At which strain along [001] under uniaxial stress does the mean nearest-neighbour distance of Ba2HfTiO6 (P4/mmm) reach 2.1924 Å, within 0.0010 Å? We answer this with PBEsol calculations in Quantum ESPRESSO 7.5. Runs can be performed at 0, +1.5, +3 and +4.5 %, but not at any intermediate setting.

At 0 %, the first result is 2.1690 Å. Given that stretching a crystal usually moves its atoms apart, we step from a result that is too low to +1.5 %. There we find 2.1770 Å.

By a linear estimate the target lies near +4.4 %. The nearest setting we can use is +4.5 %, which gives 2.1929 Å. The result falls within the tolerance, and no further runs are needed.